Choosing the thickness of a film with (001) faces for a set work function in Ga3Os (P4_2/mnm)

The task is to find the thickness of a film with (001) faces at which Ga3Os (P4_2/mnm) has a work function of 4.733 eV, within 0.002 eV. The calculations use r2SCAN in VASP. The geometries come from an earlier relaxation with PBEsol. Runs are possible only at 6.7, 10.1, 13.5 and 16.9 Å.

The first run is at 13.5 Å and gives 4.737 eV. This is above the target. To learn which way to go, a second run is made at 6.7 Å. It gives 4.653 eV.

The target is bracketed by the runs at 6.7 Å and 13.5 Å. A run in between, at 10.1 Å, gives 4.733 eV. This matches the target of 4.733 eV within the tolerance. The search stops here.